Search among crystals that contain carbon for a specified minimum direct gap

The question is which of 10 crystals that contain carbon has a minimum direct gap of 0.472 eV, within 0.100 eV. Candidates were calculated one after another with revPBE using GPAW. The following table gives the volume per atom of the candidates, taken from earlier calculations.

| candidate | structure | volume per atom (Å³) |
|---|---|---|
| HfSiC2 | P3m1 | 13.57 |
| SnC | wurtzite | 16.60 |
| SiC | P6_3mc | 10.67 |
| SnC | zinc blende | 16.64 |
| CO2 | Fd-3m | 10.78 |
| MgAl2C2 | P-3m1 | 11.82 |
| HfC | zinc blende | 16.38 |
| CaBe2CS | P3m1 | 13.28 |
| ScAuC | P6_3mc | 15.73 |
| SiC | zinc blende | 10.68 |

Earlier results for crystals that contain carbon show that those with a larger volume per atom mostly have a smaller minimum direct gap. This relation was used to guide the choice of candidates.

The calculation for SnC (wurtzite), taken first, gave 0.730 eV.

This result is too high, so a candidate with a larger volume per atom was taken next: SnC (zinc blende), with a volume per atom of 16.64 Å³. It gave 0.548 eV.

This crystal was therefore identified as the one sought, after two runs.